### Screening point defects in crystals that contain sulfur for a chosen change in volume per atom

The search covers 12 point defects in crystals that contain sulfur, with a change in volume per atom of 1.57 %, within 0.10 %, as the aim. One candidate at a time is calculated with PBE+D3(BJ) in VASP 6.6.1.

For each candidate the distance to the site's neighbours is known from earlier calculations and appears in the following table.

| candidate | crystal structure | defect | mean distance to neighbours (Å) |
|---|---|---|---|
| GaIn3Se2S2 | P3m1 | Te-doped, cell of 32 atoms | 2.7861 |
| Ga4Se3S | P3m1 | I-doped, cell of 32 atoms | 2.7769 |
| ZrHf2S6 | P-3m1 | Cl-doped, cell of 36 atoms | 2.6461 |
| In4Se3S | P3m1 | Hg-doped, cell of 32 atoms | 2.6629 |
| Hf2Te2SeS | P3m1 | Zr-doped, cell of 36 atoms | 2.8699 |
| Al2SeS | R3m | 6.25% Fe | 2.3781 |
| GaInSeS | R3m | I-doped, cell of 28 atoms | 2.8250 |
| In4TeSe2S | P3m1 | Al-doped, cell of 32 atoms | 2.5201 |
| PtSnSeS3 | Pm | V-doped, cell of 24 atoms | 2.4327 |
| ZrSnS4 | P-3m1 | As-doped, cell of 36 atoms | 2.7281 |
| TaW3Se4S4 | P3m1 | Nb-doped, cell of 36 atoms | 2.5134 |
| Hf3TeSe3S2 | P3m1 | As-doped, cell of 36 atoms | 2.6583 |

Earlier results for point defects in crystals that contain sulfur show that those with a larger distance to the site's neighbours mostly have a larger change in volume per atom. The choice of candidate follows this rule. The first candidate is Cl-doped ZrHf2S6, with a change in volume per atom of -0.15 %. The result is too low, which points to a larger distance to the site's neighbours. The next candidate is therefore I-doped GaInSeS, with a distance to the site's neighbours of 2.8250 Å, and it gives 2.25 %. A linear estimate from the last two results places the target near a distance to the site's neighbours of 2.7743 Å. The closest remaining candidate is I-doped Ga4Se3S (2.7769 Å), which gives 1.62 %. The result meets the target of 1.57 % within the tolerance, so this is the crystal sought.